At what strain along [1-100] under uniaxial stress does the density of AlGa2P3 (P3m1) come to 3.388 g/cm³, within 0.004 g/cm³? To find out, calculations were run with PBE in GPAW. Calculations are available only at the settings -2.4, -1.2, 0, +1.2 and +2.4 %.

At -1.2 %, the first calculation yields 3.410 g/cm³. It is established that stretching a crystal usually lowers its density. Since the value so far is too high, the search moved to 0 %, where the calculation gave 3.389 g/cm³. This is close enough to the target of 3.388 g/cm³, and the search stops.